### Adjustment of biaxial strain in the (0001) plane toward a set mean nearest-neighbour distance for WMoSe3S (P3m1)

At which biaxial strain in the (0001) plane does the mean nearest-neighbour distance of WMoSe3S (P3m1) come to 2.5099 Å, within 0.0020 Å? This was answered with PET-OMat-S+D3(BJ) calculations in UPET. Runs were possible only at -3, -1.5, 0, +1.5 and +3 %.

The search started at 0 %, which gave 2.4890 Å. It is known that stretching a crystal usually moves its atoms apart. Because the current value was too low, +1.5 % was chosen next. It gave 2.4990 Å. From a straight line through the last two points, the target lay at about +3.1 %. A run at the nearest available setting, +3 %, returned 2.5099 Å. As this lay within the tolerance, the search stopped here, having used three runs.